At which strain along [001] under uniaxial stress does the uniaxial stress of K3W4O12 (Im-3m) reach -4.68 GPa, within 1.00 GPa? Runs with PBEsol in the unnamed code answer this. The choice is limited to -2, -1, +1 and +2 %, since calculations are possible at these settings and at no others.

A first run at -2 % yields -11.10 GPa. It is known that more stretching needs more tensile stress. Because the current value is too low, the next run used +1 % and obtained 4.75 GPa. A straight line through the last two runs reaches the target at about -0.8 %. The nearest available setting, -1 %, gives -5.26 GPa. That result is within the tolerance, and the search stops after three runs.